The minimum direct gap of crystals of two elements: a search for a set value

We search among 11 crystals of two elements for one with a minimum direct gap of 1.792 eV. A difference of 0.200 eV is allowed. Each candidate is calculated in turn with rev-vdW-DF2 in Quantum ESPRESSO 7.5.

We already have the formation energy for all candidates from earlier calculations. They are listed below.

| candidate | structure | formation energy (eV/atom) |
|---|---|---|
| BeS | zinc blende | -1.24 |
| Si3H | P-3m1 | 0.04 |
| PBr2 | P-1 | -0.51 |
| SnSe | wurtzite | -0.31 |
| SbP5 | Cm | 0.07 |
| PCl5 | P4/nmm | -0.68 |
| P2S3 | Pnma | -0.15 |
| AuCl3 | P2_1/c | -0.40 |
| MgCl2 | CdI2 type | -2.08 |
| SiC | R3m | 0.26 |
| SnCl2 | Pnma | -1.20 |

Earlier results for crystals of two elements show a pattern. Those with a higher formation energy mostly have a smaller minimum direct gap. We use this to choose the next candidate. We begin with P2S3 and obtain 0.879 eV. The value is below the target. Next comes PBr2, whose formation energy is lower at -0.51 eV/atom. The result is 1.888 eV. This crystal meets the target of 1.792 eV. The search ends after two runs.